We want to know at which biaxial strain in the (0001) plane the Fermi velocity of ZrMoN2 (P-6m2) comes to 2.62 ×10⁵ m/s, allowing a deviation of 0.01 ×10⁵ m/s. Calculations with PBE in CP2K 2026.2 give the answer. For the structure relaxation, PBEsol was used, which is not the method behind the values shown here. Keep in mind that the settings are fixed in advance. Only -1, -0.5, 0, +0.5 and +1 % can be used.

At 0 %, the first run gives a value of 2.67 ×10⁵ m/s.

The result lies too high. One point alone does not show the trend, so we add a run at −1 %, which yields 2.62 ×10⁵ m/s. This is within the tolerance. The search ends at −1 %, with a value of 2.62 ×10⁵ m/s.